For Ru (hcp), the strain along [1-100] under uniaxial stress is sought at which the density equals 12.259 g/cm³ within a tolerance of 0.010 g/cm³. The density is calculated with r2SCAN+D3(BJ)-ATM using the unnamed code. Calculations are available only at 0, +1.2, +2.4 and +3.6 %.

A first calculation at 0 % yields 12.508 g/cm³. So far the result is too high. It is known that stretching a crystal usually lowers its density. The search therefore moves to +1.2 %, and the result there is 12.426 g/cm³.

A straight line through the two most recent results suggests the target near +3.6 %. The closest available setting is at +3.6 %, and there the value is 12.260 g/cm³. The result meets the target of 12.259 g/cm³ within the tolerance, so the search stops after three runs.